A hunt through crystals that contain tin for a given effective electron mass

Can one of 14 crystals that contain tin reach an effective electron mass of 0.87 mₑ? A match within 0.03 mₑ counts. We test candidates one after another with rev-vdW-DF2, run in VASP. Past calculations have worked out the band gap for each of these crystals. The table below collects them.

```json
[
  {"candidate": "ZnSn7S8", "structure": "Cm", "band gap (eV)": 0.60},
  {"candidate": "GeSnS2", "structure": "Cmc2_1", "band gap (eV)": 0.79},
  {"candidate": "NiSnBr6", "structure": "R3", "band gap (eV)": 0.99},
  {"candidate": "SnO", "structure": "Cmce", "band gap (eV)": 1.33},
  {"candidate": "Sn4SeS7", "structure": "P3m1", "band gap (eV)": 0.48},
  {"candidate": "Ge3SnSe4", "structure": "Cc", "band gap (eV)": 0.67},
  {"candidate": "ZnSn5O6", "structure": "P4mm", "band gap (eV)": 0.72},
  {"candidate": "Sn4Te3S", "structure": "Cmc2_1", "band gap (eV)": 0.34},
  {"candidate": "PtSnS4", "structure": "C2/m", "band gap (eV)": 0.69},
  {"candidate": "MgSnP2S6", "structure": "C2", "band gap (eV)": 1.60},
  {"candidate": "Sn4SeS3", "structure": "Pm", "band gap (eV)": 0.69},
  {"candidate": "Ca3SnBr8", "structure": "P3m1", "band gap (eV)": 2.29},
  {"candidate": "Sn8Se5S3", "structure": "Cm", "band gap (eV)": 0.71},
  {"candidate": "CdSnO2", "structure": "Cmc2_1", "band gap (eV)": 0.30}
]
```

The choice follows a trend seen in earlier results for crystals that contain tin. In these crystals, the effective electron mass mostly rises with the band gap. A larger band gap usually means a larger effective electron mass. SnO comes first. It gives 0.30 mₑ. That falls short. Next is MgSnP2S6, whose band gap is larger at 1.60 eV. The calculation yields 0.88 mₑ. This is the crystal the search was looking for.